We looked among 13 crystals of space group P-6m2 that contain molybdenum for one whose elastic constant C13 came to 153.2 GPa, within 6.0 GPa, calculating one candidate after another with SevenNet-l3i5 in SevenNet.

The mean nearest-neighbour distance of the candidates had been calculated before, and the values appear in the table below.

| candidate | mean nearest-neighbour distance (Å) |
|---|---|
| KAgMo2C2 | 2.343 |
| TiCo4Mo | 2.456 |
| W2MoN3 | 2.192 |
| ZrMoN2 | 2.235 |
| CrMo3C2N2 | 2.146 |
| NbMoN2 | 2.171 |
| TiMo2C3 | 2.172 |
| NbAlMoC | 2.320 |
| Ta2MoN3 | 2.196 |
| NbCo6Mo | 2.487 |
| WMo2C3 | 2.198 |
| TaMoC2 | 2.227 |
| Mo2GeC | 2.316 |

The choice of candidates drew on a pattern seen earlier in crystals of space group P-6m2 that contain molybdenum: where the mean nearest-neighbour distance was larger, the elastic constant C13 was mostly lower.

The calculation for ZrMoN2, the first candidate, gave 279.2 GPa.

With the result too high, the next pick was TiCo4Mo, whose mean nearest-neighbour distance was larger at 2.456 Å. It gave 149.7 GPa.

The match was close enough to 153.2 GPa, and the search among the crystals ended with this one.